The aim is to find, among 12 crystals of space group C2 that contain phosphorus, one with a Young's modulus of 230.56 GPa within 7.00 GPa. Candidates are calculated one by one using PET-MAD-S 1.6 in UPET 0.3.1. Values of volume per atom from earlier calculations are available for all candidates:

```
candidate	volume per atom (Å³)
Nb4P4Se3S	17.11
Mg2GeSnAs2P2	24.92
Cd2Sn2AsP3	26.19
TaNb3P4	15.92
Nb8AsP7	16.19
Zn3CuSiSn3P8	21.33
Ga4P3F3	16.96
ZnCu3SiSn3P8	20.56
Ta3NbAs3P	16.98
Nb4As3P	17.16
Cd2Si2AsP3	21.88
Cd2Ge2AsP3	23.14
```

Earlier results for crystals of space group C2 that contain phosphorus show that those with a larger volume per atom mostly have a lower Young's modulus, and this guides the choice of the next candidate.

The first candidate is Mg2GeSnAs2P2, with a calculated Young's modulus of 70.58 GPa.

As the value falls short of the target, a crystal with a smaller volume per atom is chosen next. This is Nb4As3P, at 17.16 Å³, and the result is 227.88 GPa.

That matches the target within the tolerance, and the search stops.